Task: find the pressure at which the Poisson's ratio of TiB2 (P6/mmm) reaches 0.1283, within 0.0007. Each run calculates the Poisson's ratio with PBEsol in VASP. Calculations can be run at 0, 2.5, 5 and 7.5 GPa and at no other settings.

At 0 GPa, the first calculation gives 0.1194. The first run used an end of the available range and gave a value below the target. Only settings on one side remain, so 5 GPa is run next. It gives 0.1264.

From a straight line through the last two results, the target lies near 6.4 GPa. At 7.5 GPa, the closest available setting, the result is 0.1297. Between 5 GPa and 7.5 GPa, two neighbouring settings, the result passes 0.1283 without either run falling within the tolerance. The best available setting is 7.5 GPa, with 0.1297, and a linear estimate puts the target at about 6.4 GPa.